## Selection of a crystal by band gap from crystals that contain gallium

The task was to identify which of 9 crystals that contain gallium has a band gap of 3.3 eV within 0.1 eV. The band gap was computed successively for individual candidates with r2SCANh in VASP 6.6.1. The structures entering these calculations had been optimized with PBEsol.

The following table gives the known mean atomic mass of each candidate.

```
candidate	mean atomic mass (u)
GaInO3 (R3c)	46.5
LiGaHg2Te4 (I-4)	123.5
ScAlGaInO6 (Cm)	35.2
Al4GaAs5 (R3m)	55.2
Ga3AlAs4 (Pm)	67.0
Ga3InSb4 (P-43m)	101.4
AlGaO3 (C2/m)	28.9
GaCuSeS (Cc)	61.1
AlGaIn2O6 (R3)	42.2
```

Earlier results establish a tendency within crystals that contain gallium: those with a higher mean atomic mass mostly have a smaller band gap. The candidates were chosen with this in mind. For LiGaHg2Te4, the first candidate, the calculation yields 1.3 eV. The value lies below the target. The next candidate, Ga3AlAs4, has a lower mean atomic mass of 67.0 u and gives 1.6 eV. With the value below the target, the search moved to ScAlGaInO6, a crystal with a lower mean atomic mass (35.2 u), which gives 4.0 eV. A straight line through the two most recent results meets the target at a mean atomic mass near 44.5 u. The nearest remaining candidate, GaInO3 with 46.5 u, gives 3.3 eV. With the tolerance met, this crystal is identified as the one sought.